I ask at which biaxial strain in the (001) plane the mean nearest-neighbour distance of Ti3Nb2VN6 (Amm2) reaches 2.138 Å, within 0.001 Å, and answer this with PET-OMat-S calculations in UPET. The settings available to me were -1.5, 0, +1.5 and +3 %, and I have no results in between.

I start at 0 % and obtain 2.129 Å.

At this point my result was too low. It is known that stretching a crystal usually moves its atoms apart, so the next setting I chose was +1.5 %, and it yielded 2.138 Å. The result agrees with 2.138 Å within the tolerance, which concluded the search. In total I made two runs.